W2Mo (I4/mmm): control of the mean nearest-neighbour distance by variation of the thickness of a film with (001) faces

Calculations with EAM, performed in LAMMPS 22 Jul 2025, are used to find the thickness of a film with (001) faces that brings the mean nearest-neighbour distance of W2Mo (I4/mmm) to 2.7203 Å within 0.0010 Å. Runs are possible at 4.7, 9.5, 14.2 and 18.9 Å only, and no other settings were considered.

The first calculation, at 4.7 Å, gives 2.7069 Å.

Since the value at the extreme setting used first was too low, the search was continued on the only remaining side, with 9.5 Å. A value of 2.7207 Å was obtained. This is within the tolerance of the target, 2.7203 Å, and the search was ended after two runs.